Calculations with LDA in CP2K locate the biaxial strain in its plane at which the mean nearest-neighbour distance of ZnCdCl4 (single layer) comes to 2.473 Å, accepting a deviation of 0.001 Å. We compute this quantity only at 0, +1.2, +2.4 and +3.6 %.

The search begins at 0 %, which yields 2.465 Å.

Because stretching a crystal usually moves its atoms apart and the present value is too low, we choose +1.2 % as the next setting. It gives 2.472 Å.

With 2.472 Å at +1.2 %, the result matches the target of 2.473 Å, and the search takes two runs.